**Finding the biaxial strain in the (001) plane that gives LiYO2 (P2_1/c) a specified in-plane stress**

The task is to find the biaxial strain in the (001) plane at which the in-plane stress of LiYO2 (P2_1/c) reaches 1.66 GPa, within 0.40 GPa. This is answered by calculations with PET-OMat-S in UPET 0.3.1. Calculations can be carried out only at the following settings: -2.4, -1.2, +1.2 and +2.4 %.

The first run, at −2.4 %, gives −3.66 GPa. The current value is too low. It is known that more stretching needs more tensile stress, so the search continues with +1.2 %, which yields 1.90 GPa. This result is acceptable within the tolerance, which ends the search.